## Finding the thickness of a film with (100) faces that sets the ionisation energy of ZrO2 (P4_2/nmc)

For ZrO2 (P4_2/nmc), the thickness of a film with (100) faces is changed until the ionisation energy is 5.770 eV, within 0.010 eV. All runs are done with PBEsol in VASP 6.6.1. Only the values 3.6, 7.2, 10.8 and 14.3 Å can be sampled in the calculations.

A first run at 10.8 Å yields 5.795 eV. The value is too high. A second run, at 7.2 Å, is needed to see which way to go. It gives 5.880 eV.

The last step went the wrong way. The next run is at 14.3 Å, on the other side, and gives 5.766 eV. This meets the target of 5.770 eV within the tolerance. The search ends.